Density of ZrTi4N5 (I4/m) against strain along [100] under uniaxial stress, aiming for a target value

This search looks for the strain along [100] under uniaxial stress giving ZrTi4N5 (I4/m) a density of 5.65 g/cm³, with a tolerance of 0.01 g/cm³. Each run is a PBE calculation in CP2K. Only -2.4, -1.2, 0, +1.2 and +2.4 % are on offer as run settings.

Starting at 0 %, the result is 5.73 g/cm³. Current result too high. Physically, stretching a crystal usually lowers its density. That points towards +1.2 %, which returns 5.69 g/cm³. By a linear estimate the target sits at about +2.4 %, so the next run is at the nearest available setting, +2.4 %. Result: 5.65 g/cm³. That is near enough to 5.65 g/cm³. Search finished after three runs.